The aim is to identify, among 12 crystals that contain tin, a crystal with a band gap within 0.20 eV of 1.41 eV. The band gap is obtained with HSE06 in VASP 6.6.1 for a single candidate at a time. The mean nearest-neighbour distance of each candidate, known from earlier calculations, is listed in the table below.

| candidate | structure | mean nearest-neighbour distance (Å) |
|---|---|---|
| Be2SiSnSb4 | I-4 | 2.51 |
| ZrSnO4 | P-42_1m | 2.07 |
| ZnIn2SnP4 | I-42m | 2.46 |
| SiSn5N8 | Pm | 1.94 |
| AuSn | CsCl type | 3.05 |
| MgIn2SnAs4 | I-4 | 2.61 |
| SnF3 | Fm-3m | 2.03 |
| Ba2SnO4 | I4/mmm | 2.23 |
| BaSnF6 | R-3m | 2.08 |
| SnO2 | P1 | 1.93 |
| Ti2SnPbO6 | I4mm | 1.95 |
| ZnCdSn2Sb4 | I-4 | 2.73 |

Among crystals that contain tin, a larger mean nearest-neighbour distance has generally gone together with a smaller band gap in earlier results, and the search makes use of this.

The first calculation concerns Ba2SnO4, and the result is 4.43 eV. The value lies above the target. The search therefore turns to ZnCdSn2Sb4, whose mean nearest-neighbour distance of 2.73 Å is larger, and obtains 0.31 eV. The last two results, joined by a straight line, suggest a mean nearest-neighbour distance of about 2.60 Å. Among the candidates not yet calculated, MgIn2SnAs4 (2.61 Å) is closest. It gives 0.77 eV. Drawing a straight line through the last two points, one expects the target at a mean nearest-neighbour distance of roughly 2.44 Å. ZnIn2SnP4, with 2.46 Å, lies nearest to this and yields 1.55 eV. Its value lies within the tolerance, and this crystal is accordingly the one that was sought. The search required four runs.